I search for the biaxial strain in the (001) plane that brings the in-plane stress of AlGa2In2Sb5 (Imm2) to -2.30 GPa ± 0.20 GPa, calculating with PBE in GPAW. Available settings: -3, -1.5, +1.5 and +3 %. Calculations at other settings are not possible.

At +1.5 %, the result is 0.94 GPa. My current result is too high, and more stretching needs more tensile stress. I therefore chose -3 % and obtained -2.27 GPa. That is within the tolerance, so the search ends here.